# Finding the biaxial strain in the (110) plane that gives SrWO4 (I4_1/a) the wanted minimum direct gap

Question for this entry: at which biaxial strain in the (110) plane does the minimum direct gap of SrWO4 (I4_1/a) come to 5.653 eV (within 0.009 eV)? I answer it with LMBJ runs in VASP 6.6.1. The crystal structures had been relaxed with HSE06 before these calculations. For this, I am restricted to runs at -3.6, -2.4, -1.2 and 0 %.

Run 1 at -1.2 %: 5.629 eV.

Too low. With a single point I cannot tell the direction, so I tried 0 % as well and got 5.673 eV.

End of search, no setting found. The results for the neighbouring settings -1.2 % and 0 % bracket 5.653 eV, yet both miss the tolerance. Best is 0 %, giving 5.673 eV. By linear interpolation the target would sit near -0.5 %.